### Search over strain along [001] under uniaxial stress for a chosen minimum direct gap of ZrO2 (P4_2/nmc)

Goal: a minimum direct gap of 5.712 eV for ZrO2 (P4_2/nmc), within 0.008 eV, by adjusting the strain along [001] under uniaxial stress. All runs use G0W0@PBE in ABINIT. The crystal structures used here had been relaxed beforehand with PBEsol. Runs are possible at -1, 0, +1 and +2 %, and at no settings outside this list.

The first run, at 0 %, gives 5.670 eV. That is too low, and one run does not tell me which way to go, so I make a second run at -1 %. It gives 5.559 eV. The last step went the wrong way, so I run at +1 %, on the other side. It gives 5.694 eV. The last step went the right way but not far enough, so I run further on at +2 %. It gives 5.717 eV. The value is within the tolerance, which completes the search in four runs. Exactly 5.712 eV would lie at about +1.78 %, interpolated between the runs.

For reference, here are all the runs from this workflow in the order in which they were carried out.

\begin{tabular}{lr}
\hline
strain (\%) & minimum direct gap (eV) \\
\hline
0 & 5.670 \\
-1 & 5.559 \\
1 & 5.694 \\
2 & 5.717 \\
\hline
\end{tabular}